### Searching among crystals that contain calcium for a target density of states near the Fermi level

Among 8 crystals that contain calcium, we look for a density of states near the Fermi level of 0.988 states/eV per atom, allowing a tolerance of 0.040 states/eV per atom. The density of states near the Fermi level is computed with PBEsol in VASP, one candidate at a time.

As a starting point, the table below gives the mean nearest-neighbour distance of each candidate, taken from earlier calculations.

```
candidate,structure,mean nearest-neighbour distance (Å)
CaZrPt6B,P4mm,2.49
Ca2HgSb,Heusler,3.27
CaZrB4C4,P4/m,1.73
Ca2TaSnO6,P4/mmm,2.17
BaCaNb2O6,Amm2,2.13
CaCuH3,cubic perovskite,1.93
Ca3La3CdPb,R-3m,3.48
CaNbO3,cubic perovskite,2.17
```

In crystals that contain calcium, as earlier results show, those with a larger mean nearest-neighbour distance mostly also have a higher density of states near the Fermi level. The search is directed accordingly.

We start with CaNbO3, which gives 0.240 states/eV per atom. The value falls short of the target, so we turn to a larger mean nearest-neighbour distance and calculate Ca2HgSb (3.27 Å), which yields 0.749 states/eV per atom. With the result below the target, we continue with Ca3La3CdPb, whose mean nearest-neighbour distance is larger at 3.48 Å. It gives 1.100 states/eV per atom. For the wanted crystal, the guiding rule and the computed results point to a mean nearest-neighbour distance in the range from 3.27 Å to 3.48 Å. None of the candidates not yet tried lies within that range, and so the search stops after the three runs. The nearest value we obtained was 1.100 states/eV per atom, for Ca3La3CdPb.